This brief seeks the share of Al replaced by In that brings the lattice parameter c of Al2AsP (Cm) to 6.908 Å within 0.030 Å, using GFN1-xTB in tblite. Only the following settings can be calculated: 0, 16.7, 50 and 100 %.

First run: 7.369 Å at 100 %. The first run used a setting at one end of the available range, and its value was too high. Only settings on one side therefore remain, and the next is 50 %, which gives 7.039 Å. By a linear estimate the target lies at about 30 %. The nearest setting is 16.7 %, and it returns 6.891 Å. This is within the tolerance, so the search ends.